We want to find the biaxial strain in the (0001) plane at which CaPbF4 (R-3m) has a band gap of 4.543 eV, give or take 0.007 eV. To find it, we run PBE calculations in Quantum ESPRESSO. The crystal structures had been relaxed beforehand with PBEsol. The available settings are limited to -2, -1, 0, +1 and +2 %.

Our first try is at +2 %, which gives 4.674 eV. The value from the first run, made at one end of the range of settings, is too high. The remaining candidates all lie on one side of it. Taking 0 % next, we get 4.612 eV. The last two runs, joined by a straight line, put the target at roughly −2.2 %. At −2 %, the closest setting to that, the result is 4.544 eV. This is close enough to the target, and no further runs are needed.